**Searching crystals that contain nitrogen for a target band gap**

Which of these 11 crystals that contain nitrogen has a band gap of 3.7 eV, within 0.2 eV? I calculate the band gap one candidate at a time, with PBE0@PBE in GPAW. Before computing the values, I relaxed the structures with LDA.

Known mean atomic mass for all candidates:

```
candidate,mean atomic mass (u)
Ga3AlN4 (Cm),36.52
Sn3N4 (P6_3/m),58.88
SrZrN2 (R-3m),51.71
AlGa2N3 (P3m1),34.74
Mg4Si3GeN8 (P1),22.89
Si3N4 (P31c),20.04
Ge2N2O (Cmc2_1),37.85
YAlGa2N4 (Pm),38.92
Al2GaInN4 (I-4),36.82
Si2GeN4 (P2_1/m),26.40
GaB2AsN2 (Cm),32.38
```

For crystals that contain nitrogen, I know from earlier results that the band gap is mostly smaller when the mean atomic mass is higher. I pick candidates accordingly.

The first calculation, for Sn3N4, gives 2.1 eV. That is below the target. Next is SrZrN2, with a lower mean atomic mass of 51.71 u. Result: 1.8 eV. The result for SrZrN2 moved away from the target, against the rule of thumb. So the mean atomic mass is not all that counts. I continue. As the value is too low, the search moved to a lower mean atomic mass, taking YAlGa2N4 (38.92 u). The outcome was 3.6 eV. That is the crystal sought. I needed three runs to find it.